Finding a crystal with a given electronic permittivity among crystals that contain zirconium

Among 9 crystals that contain zirconium, we look for one with an electronic permittivity of 6.5 ± 0.1. Candidates are calculated one by one with PBEsol in VASP.

From earlier calculations, the candidates have the following minimum direct gaps:

| candidate | structure | minimum direct gap (eV) |
|---|---|---|
| ZrTiPb2O6 | Pmm2 | 2.284 |
| ZrTiGe2O6 | Fm-3m | 1.675 |
| ZrHf2TiO8 | I-42m | 3.486 |
| ZrZnO3 | R3c | 3.669 |
| ZrSi2GeO8 | P-1 | 2.530 |
| ZrHfO4 | P2_1/c | 3.676 |
| Zr2SiGeO8 | I-4m2 | 4.857 |
| Ca2ZrO4 | I4/mmm | 3.329 |
| BaCaZrTiO6 | F-43m | 2.373 |

Earlier calculations on crystals that contain zirconium show minimum direct gaps and electronic permittivities mostly moving in opposite directions: a larger minimum direct gap tends to come with a lower electronic permittivity. The search relies on this.

The first candidate is ZrHf2TiO8, with an electronic permittivity of 5.6. The last result is below the target, so ZrSi2GeO8 follows, whose minimum direct gap of 2.530 eV is smaller. It yields 4.4. ZrSi2GeO8 goes against the rule of thumb, since its result lies further from the target. The minimum direct gap alone does not decide the outcome. Since the value falls short of the target, we pick ZrTiGe2O6, with a smaller minimum direct gap of 1.675 eV. Its result is 9.0. A straight line through the last two results puts the target at a minimum direct gap of about 2.140 eV. Of the remaining candidates, ZrTiPb2O6 comes nearest (2.284 eV) and gives 6.5. The result meets the target, so this crystal ends the search.